**Finding a crystal with a chosen mean nearest-neighbour distance among crystals that contain gallium**

The aim is to find, among 8 crystals that contain gallium, one with a mean nearest-neighbour distance of 2.104 Å within 0.020 Å. Candidates are calculated one at a time with revTPSS in VASP 6.6.1.

Known values of the mean atomic mass for the candidates are as follows.

```
candidate,structure,mean atomic mass (u)
GaInP2,P-4m2,61.6
GaRu,CsCl type,85.4
Al2Ga3BN6,Cm,29.8
GaN,rock salt,41.9
ScGa2,P6/mmm,61.5
Ga2FeO4,spinel,37.0
Cs2Ga2Br3Cl3,Fmm2,75.1
GaAs,zinc blende,72.3
```

For crystals that contain gallium, previous results indicate that the mean nearest-neighbour distance is mostly larger where the mean atomic mass is higher. Candidates are chosen accordingly. Starting with GaInP2, the result is 2.427 Å. This is too high, so a crystal with a lower mean atomic mass is taken next: GaN, whose mean atomic mass is 41.9 u. It gives 2.118 Å. The crystal therefore meets the requirement, and the search stops after two runs.